# Search over share of Se replaced by S for the mean nearest-neighbour distance of InSe (C2/m)

Goal: find the share of Se replaced by S at which the mean nearest-neighbour distance of InSe (C2/m) reaches 2.547 Å, within 0.006 Å. Calculated with r2SCAN+D3(BJ) in VASP. We can compute at 0, 25, 50, 75 and 100 % and at no other settings.

Run 1, at 75 %, gives 2.569 Å. Value too high so far. Direction unknown, so tried 25 %. Got 2.619 Å. By a straight line through the last two points, the target lies at about 97 %. The run at 100 %, the closest setting available, gives 2.547 Å. Close enough to 2.547 Å. Search done after three runs.